Using VASP with PBE, we search for the biaxial strain in the (11-20) plane at which AlCuSeS (R3m) has a volume per atom of 20.924 Å³, to within 0.030 Å³. Runs can be done at -2.25, -1.5, -0.75 and 0 %, but not at any setting in between or beyond.

At -0.75 %, the first result is 20.703 Å³. So far the value is too low. Since stretching a crystal usually gives it more volume, the next setting to try is 0 %, which gives 20.926 Å³. With 20.926 Å³ at 0 %, the target of 20.924 Å³ is met after two runs.